The goal is a crystal with a minimum direct gap of 2.53 eV, within 0.10 eV. The candidates are 15 crystals that contain aluminium. We compute them one after another with r2SCAN in VASP. The table gives the volume per atom of the candidates, taken from earlier calculations.

| candidate | structure | volume per atom (Å³) |
|---|---|---|
| Al2GaInN4 | P-4m2 | 11.83 |
| Al3InP4 | P-4m2 | 21.67 |
| MgZnAl4O8 | Cm | 9.72 |
| AlIn2SbAs2 | Imm2 | 28.67 |
| AlB2N3 | Cm | 8.63 |
| ScAl5N6 | C2/m | 8.80 |
| AlGa5Sb6 | Cm | 29.00 |
| Al4SbAs3 | R3m | 24.45 |
| YAl2N3 | Immm | 10.60 |
| GaAl3As4 | Cm | 22.85 |
| Sc3Al3Ga2N8 | Cm | 9.85 |
| Al2GaN3 | Imm2 | 10.74 |
| NbAlSiGeO8 | I-4m2 | 10.14 |
| AlIn4Sb5 | Cm | 33.99 |
| Al2AsP | R3m | 21.64 |

In earlier results for crystals that contain aluminium, a larger volume per atom usually accompanies a smaller minimum direct gap. Candidates are chosen with this in mind. Our first candidate, MgZnAl4O8, yields 4.09 eV. Since the value is above the target, we try Al2AsP, with a larger volume per atom of 21.64 Å³. This gives 2.62 eV. With this result inside the tolerance, the search identifies this crystal and stops.